Adjusting biaxial strain in the (001) plane to reach a chosen density in CoNiCu2 (P4mm)

Aim of this series: the biaxial strain in the (001) plane giving CoNiCu2 (P4mm) a density of 9.903 g/cm³ within 0.010 g/cm³, found from runs with LDA in the unnamed plane-wave code. Settings available for the runs: -3.6, -2.4, -1.2 and 0 %. Nothing in between could be run.

Run 1 was made at 0 % and gave 9.729 g/cm³.

Result too low. Because stretching a crystal usually lowers its density, the search moved to −2.4 %, which returned 9.906 g/cm³.

The search ended here, since the result was inside the tolerance. Total: two runs.

Interpolating between runs, exactly 9.903 g/cm³ would have been reached at about −2.36 %.